**Searching films that contain phosphorus for a chosen minimum direct gap**

Here are 12 films that contain phosphorus. We want one whose minimum direct gap comes to 0.55 eV, within 0.04 eV. Candidates are calculated one after another with PBE in VASP 6.6.1.

The following table shows the mean nearest-neighbour distance of each candidate. These values come from earlier calculations.

| candidate | crystal structure | film | mean nearest-neighbour distance (Å) |
|---|---|---|---|
| MgSnP2(110) | I-42d | 8.4 Å | 2.500 |
| SrMgCdP2(0001) | – | 15 Å, Mg at the surface | 2.726 |
| Al3AsP2(100) | Pmn2_1 | 7.9 Å | 2.367 |
| GaBPN(11-20) | R3m | 8.0 Å | 1.726 |
| In3SbAsP(010) | Imm2 | 8.9 Å | 2.651 |
| SrCa2BiP(110) | P4/mmm | 12.3 Å | 2.931 |
| Al6As5P(010) | Cm | 12.1 Å | 2.429 |
| In3AsP2(010) | Imm2 | 6.4 Å | 2.583 |
| Ga2InSb2P(11-20) | P3m1 | 4.3 Å | 2.524 |
| In2AsP(11-20) | P3m1 | 6.4 Å | 2.585 |
| AlPO4(001) | P2_1 | 13.5 Å | 1.575 |
| InP(10-10) | wurtzite | 14.5 Å | 2.546 |

The choice of candidates draws on a trend seen in films that contain phosphorus. There, a larger mean nearest-neighbour distance mostly goes with a smaller minimum direct gap.

First up is In3AsP2(010), with a result of 0.92 eV. The result is too high. The next pick is SrMgCdP2(0001), with a larger mean nearest-neighbour distance of 2.726 Å. It returns 1.10 eV. Against expectation, the result for SrMgCdP2(0001) drifts away from the target. So the mean nearest-neighbour distance is only part of the picture. The search carries on. Result too high. Next candidate SrCa2BiP(110), mean nearest-neighbour distance 2.931 Å, larger than before. Result 0.55 eV. The result falls within the tolerance. This is the crystal the search set out to find.